Among 10 crystals that contain boron, a crystal with a density of 6.3 g/cm³, within 0.1 g/cm³, is sought. The candidates are calculated individually with LDA in GPAW 26.7.0.

For all candidates, the mean atomic mass is available in advance, as follows.

| candidate | mean atomic mass (u) |
|---|---|
| Al2In4B2Sb7As (Amm2) | 91.38 |
| MoB2 (P6/mmm) | 39.19 |
| BP (zinc blende) | 20.89 |
| GaB3AsN3 (Cm) | 27.39 |
| LaB2C2 (P4/mbm) | 36.91 |
| InBSb2 (P-4m2) | 92.29 |
| BP (Fmm2) | 20.89 |
| AlIn2B3As6 (Cm) | 61.55 |
| AlB2As3 (P3m1) | 45.56 |
| GaBP2 (P-4m2) | 35.62 |

For crystals that contain boron, previous results indicate that the density is mostly higher where the mean atomic mass is higher. The choice of candidates is guided accordingly. Calculation begins with LaB2C2, which gives 5.5 g/cm³. The last value being too low, AlB2As3 follows, with a higher mean atomic mass of 45.56 u. It returns 4.7 g/cm³. For AlB2As3, the result departs from the target despite the trend, which indicates that factors other than mean atomic mass play a part. The search goes on. Being too low, the last result points to a higher mean atomic mass. AlIn2B3As6, with 61.55 u, is calculated next and gives 5.4 g/cm³. The value lies below the target. Moving to a higher mean atomic mass, the next choice is Al2In4B2Sb7As (mean atomic mass: 91.38 u), with the result 5.7 g/cm³. Since the value falls short of the target, the next candidate has a higher mean atomic mass. This is InBSb2 (92.29 u), which yields 6.3 g/cm³. With this result inside the tolerance, the crystal is identified and the search stops.